The aim is to find the thickness of a film with (10-10) faces at which Ru (hcp) has a mean nearest-neighbour distance of 2.6476 Å, within 0.0020 Å. The mean nearest-neighbour distance is calculated with PBE in Quantum ESPRESSO. The available settings are limited to 4.7, 9.4, 14.1 and 18.8 Å.

The search begins at 14.1 Å, with a result of 2.6421 Å. Being below the target, this result alone does not show which way to move. A run at 4.7 Å gives 2.5914 Å.

The value moved away from the target. A run on the other side, at 18.8 Å, gives 2.6464 Å. The result lies within the tolerance, so the search stops here.